Screening of crystals of space group P-1 for a chosen value of the Debye temperature

Which of 9 crystals of space group P-1 reaches a Debye temperature of 246 K within 30 K? I address this with PET-OMAD-S calculations in UPET 0.3.1, one candidate after another. I start from the mean nearest-neighbour distance values of the candidates, known from earlier calculations and collected in the following table.

| candidate | mean nearest-neighbour distance (Å) |
|---|---|
| Sb4Te3Se3 | 2.883 |
| Sc3Al2InN6 | 2.105 |
| Si4GeC | 1.995 |
| ZrHfPb4 | 3.065 |
| MgWH2O5 | 1.544 |
| TaVS5 | 2.269 |
| Sc2Al3GaN6 | 2.058 |
| RhSb2Se8 | 2.539 |
| In2AuSb2 | 2.868 |

For crystals of space group P-1, earlier results indicate that the Debye temperature is mostly lower where the mean nearest-neighbour distance is larger. This guides my choice.

The first candidate is ZrHfPb4, for which I obtain 148 K. Too low. A crystal with a smaller mean nearest-neighbour distance comes next, namely Sb4Te3Se3 at 2.883 Å, which gives 173 K. A straight line through the last two results puts the target at a mean nearest-neighbour distance of about 2.352 Å. Of the remaining candidates, TaVS5 (2.269 Å) comes closest and gives 353 K. From a linear estimate based on the last two results, I expect the target near a mean nearest-neighbour distance of 2.634 Å. The nearest remaining candidate is RhSb2Se8, at 2.539 Å, which yields 208 K. For a target of 246 K, the results so far narrow the expected mean nearest-neighbour distance to the interval from 2.269 Å to 2.539 Å. None of the untried candidates lies within this interval, and the search therefore ends without a hit. The best result, obtained for RhSb2Se8, was 208 K.